## A crystal with a chosen minimum direct gap from among crystals of three elements

Which of 11 crystals of three elements has a minimum direct gap of 4.16 eV, within 0.10 eV? Calculations with RPBE in VASP answer this, one candidate at a time. The geometries on which these values rest were obtained earlier by relaxation with PBEsol.

The candidates are listed below together with their mean atomic mass, which is known already.

```
candidate     structure  mean atomic mass (u)
ZrHfO4           I4_1/a                    56
Sn2IF3             Cmcm                    70
HfSi3C4            P3m1                    39
Ge2TeSe            R-3m                    88
GaAlN2             P3m1                    31
MgGeO3              R-3                    29
CdPbSe2            R-3m                   119
HfNiSi     half-Heusler                    88
Al3Ga2Sb5            C2                    83
MgGeO3             C2/c                    29
ScTaO4             C2/c                    48
```

Earlier results for crystals of three elements show that those with a higher mean atomic mass mostly have a smaller minimum direct gap. This guides the choice among the candidates.

1. The search starts with HfNiSi, and the result is 1.15 eV.
2. To raise the result, a crystal with a lower mean atomic mass is chosen, namely MgGeO3 (R-3) at 29 u, and it yields 4.22 eV.

That agrees with 4.16 eV within the tolerance, so this crystal is the one we were looking for.